This search concerns NbMoN2 (P-6m2). We want the strain along [0001] under uniaxial stress at which its volume per atom is 10.43 Å³, within 0.01 Å³. All runs use PBE in VASP. Pick the setting from this list: -1.6, -0.8, 0, +0.8 and +1.6 %. Other values cannot be run.

At -1.6 %, the first run gives 10.34 Å³. With 0 % we get 10.43 Å³. We chose this setting because the last value was too low and stretching a crystal usually gives it more volume. The result is within the tolerance. The search is done.